The goal was to identify which of 13 crystals of space group I-4m2 has a band gap of 2.59 eV to within 0.20 eV. For this purpose, the band gap was calculated with HSE06 in VASP, one candidate after another. All calculations were performed on structures that had previously been relaxed with PBEsol. The known values of the mean atomic mass for the candidates are collected in the following table.

```
candidate  mean atomic mass (u)
Zn4CdS5                   53.42
Cd3Hg2Se5                113.33
YV2BiO8                   43.98
YSc2InN4                  43.71
GeSb2S4                   63.48
Hg7Se2S5                 123.03
Si2Ge                     42.93
Hf2SiSnO8                 52.65
Ga2InBi2P                117.20
MgCu2SeS2                 49.08
LaYV2O8                   38.14
Hg2PbSeS2                125.25
In3As2P                   87.55
```

Since earlier results for crystals of space group I-4m2 show that a smaller band gap is mostly found where the mean atomic mass is higher, the search was directed accordingly.

1. We began with Ga2InBi2P, for which the calculation yields 0.00 eV.
2. This is below the target, so we turned to a crystal with a lower mean atomic mass, namely Zn4CdS5 (53.42 u), which gives 3.07 eV.
3. Going by a linear estimate through the last two results, the target lies at a mean atomic mass near 63.39 u. Among the remaining crystals, GeSb2S4 is closest with 63.48 u, and it gives 0.00 eV.

The search does not yield a crystal with the desired properties. On the basis of the results already in hand and the rule that directed the choice of candidates, such a crystal would have a mean atomic mass from 53.42 u to 63.48 u, but none of the untried candidates lies in this range. The nearest approach to it came from Zn4CdS5, with 3.07 eV.